Which of the crystals of space group Pmm2 that contain sulfur has the minimum optical phonon frequency we want

Which of 8 crystals of space group Pmm2 that contain sulfur has a minimum optical phonon frequency of 58.6 cm⁻¹, within 2.0 cm⁻¹? To find out, we run Stillinger-Weber calculations in LAMMPS, one candidate per run.

Here is the bulk modulus for every candidate, taken from earlier calculations:

| candidate | bulk modulus (GPa) |
|---|---|
| ZnCdSeS | 68.8 |
| Zn3CdTe3S | 65.9 |
| Cd3HgTe3S | 47.6 |
| ZnHgSeS | 69.5 |
| Cd2Hg2SeS3 | 61.4 |
| Cd6Te2SeS3 | 51.5 |
| Zn4Te2SeS | 81.1 |
| Hg4Te2SeS | 48.6 |

Because earlier results for crystals of space group Pmm2 that contain sulfur show a higher bulk modulus mostly paired with a higher minimum optical phonon frequency, the bulk modulus guides which candidate to try.

The search opens with ZnHgSeS, with a minimum optical phonon frequency of 96.5 cm⁻¹.

The value is too high. A crystal with a lower bulk modulus is taken next, Cd6Te2SeS3 (51.5 GPa), and gives 42.8 cm⁻¹.

Below the target. Next is Cd2Hg2SeS3, whose bulk modulus is higher at 61.4 GPa, giving 56.9 cm⁻¹.

So this is the crystal we were looking for.